This section determines the share of Si replaced by Nb at which Si3N4 (P6_3/m) attains a lattice parameter a of 7.642 Å, within 0.010 Å, using r2SCAN calculations carried out in the unnamed plane-wave code. Calculations are available at 0, 4.17, 8.33 and 16.67 % and at no other settings.

At 16.67 %, the starting point, the result is 7.848 Å.

Too high a value from the first run, made at the end of the available range, leaves only one direction open. The next run therefore uses 8.33 % and gives 7.646 Å.

With this result inside the tolerance, the search stops here, having taken two runs.